To find a crystal among 11 crystals of two elements with a Fermi velocity of 9.333 ×10⁵ m/s, within 0.300 ×10⁵ m/s, the candidates were calculated one by one with PBEsol+D3(BJ), using GPAW 26.7.0. The structures used here had previously been relaxed with PBEsol. The table below gives the mean atomic mass of every candidate, which was known beforehand.

```
candidate     structure  mean atomic mass (u)
AlSb          NiAs type                    74
InSb               C2/m                   118
InAs               C2/m                    95
LiC             WC type                     9
LiC         zinc blende                     9
InBi             P4/mmm                   162
Mg3Bi        Cu3Au type                    70
Al2Cu      antifluorite                    39
CuS            P4_2/mmc                    48
SrMg          CsCl type                    56
MgHg          CsCl type                   112
```

The choice was guided by earlier results for crystals of two elements, in which a higher mean atomic mass mostly went with a higher Fermi velocity. For the first candidate, CuS, the calculation gave a Fermi velocity of 6.440 ×10⁵ m/s. To bring the value up, the search moved to a higher mean atomic mass: InAs, with 95 u, gave 10.632 ×10⁵ m/s. The last two results, joined by a straight line, pointed to a mean atomic mass of about 80 u. The nearest remaining candidate, AlSb with 74 u, gave 8.162 ×10⁵ m/s. The search ended without a match. Based on the results and the rule that guided the search, the wanted crystal should have had a mean atomic mass between 74 u and 95 u, but none of the untried candidates fell in that range. The closest result was that of AlSb, at 8.162 ×10⁵ m/s.